Target Young's modulus: a search among crystals of space group P-1

The question is which of 12 crystals of space group P-1 has a Young's modulus of 73 GPa, within 10 GPa. We calculate the Young's modulus one candidate at a time with PET-OMat-S in UPET.

From earlier calculations, the candidates have the following values of volume per atom:

| candidate | volume per atom (Å³) |
|---|---|
| LiMn2CuO4 | 12.088 |
| PdBiSb | 24.913 |
| Zn2NiCuS8 | 16.813 |
| Si5Pb | 23.216 |
| Na4Ag5P3 | 32.890 |
| Sc6Al3GaIn2N12 | 10.903 |
| MnCuRh2F12 | 12.991 |
| Sc6Al4GaInN12 | 10.505 |
| AgAuPt3 | 16.403 |
| HfTi2VO8 | 11.108 |
| NaTaH3O | 11.713 |
| FeCuRh2F12 | 12.643 |

For crystals of space group P-1, earlier results point to a trend: as the volume per atom goes up, the Young's modulus mostly goes down. So a larger volume per atom suggests a lower Young's modulus, and we pick accordingly. For the first candidate, LiMn2CuO4, the Young's modulus is 96 GPa. The result is above target, so a larger volume per atom is called for. MnCuRh2F12 has 12.991 Å³ and comes out at 53 GPa. Too low. Next is FeCuRh2F12, whose volume per atom is smaller at 12.643 Å³, and it gives 67 GPa. This crystal fits the requirement, which wraps up the search after three runs.